# Control of the volume per atom of MgSiN2 (Pna2_1) by the strain along [010] under uniaxial stress

For MgSiN2 (Pna2_1), we search for the strain along [010] under uniaxial stress that gives a volume per atom of 10.70 Å³, within 0.01 Å³, using PBEsol as implemented in the unnamed plane-wave code. We compute this quantity only at -1.2, 0, +1.2 and +2.4 %.

Starting at 0 %, we obtain a value of 10.66 Å³. Because stretching a crystal usually gives it more volume and the present value is too low, we choose +2.4 % as the next setting. It gives 10.73 Å³.

A straight line through the last two runs reaches the target at about +1.4 %. The nearest available setting, +1.2 %, gives 10.70 Å³. The value at +1.2 %, 10.70 Å³, satisfies the target, so we stop after three runs.

We summarize all of these runs below, in the order in which they were made.

\begin{tabular}{lr}
\hline
strain (\%) & volume per atom (Å³) \\
\hline
0 & 10.66 \\
2.4 & 10.73 \\
1.2 & 10.70 \\
\hline
\end{tabular}